The target is a minimum direct gap of 2.391 eV for HfTiAs2Br2 (single layer), with an accepted deviation of 0.010 eV. The required biaxial strain in its plane is found from a series of HSE06 calculations in VASP 6.6.1. These calculations were performed on structures that had already been relaxed at the PBE level. No setting other than 0, +1, +2 and +4 % can be used in a run.

The search is started at +1 %, where 2.222 eV is found. The value obtained so far lies below the target. To determine the direction in which to proceed, a run at 0 % is added, and 2.121 eV is obtained.

A linear estimate places the target at about +2.7 %. Since +2 % is the nearest setting available, the next run is made there, with a result of 2.305 eV. Moving on in the same direction, a run at +4 % is made, giving 2.385 eV. The search therefore ends, the target of 2.391 eV having been reached within the tolerance after four runs.

A complete record of the runs is given in the following table, ordered as they were performed.

| strain (%) | minimum direct gap (eV) |
|---|---|
| 1 | 2.222 |
| 0 | 2.121 |
| 2 | 2.305 |
| 4 | 2.385 |